We wanted to find the biaxial strain in the (001) plane at which the volume per atom of Mg3MnTe4 (P-4m2) came to 33.72 Å³, within 0.02 Å³, and answered this with PBE calculations in VASP. Runs could be carried out only at 0, +0.75, +1.5 and +2.25 %, so the search was restricted to these settings.

The search started with a run at 0 %, which gave 33.55 Å³. The result so far was too low. Since stretching a crystal usually gives it more volume, the next run used +1.5 %, which gave 33.86 Å³. From the last two runs, a linear estimate put the target at about +0.82 %. The nearest setting we could use was +0.75 %. It gave 33.72 Å³. The value was within the tolerance of the target, which ended the search.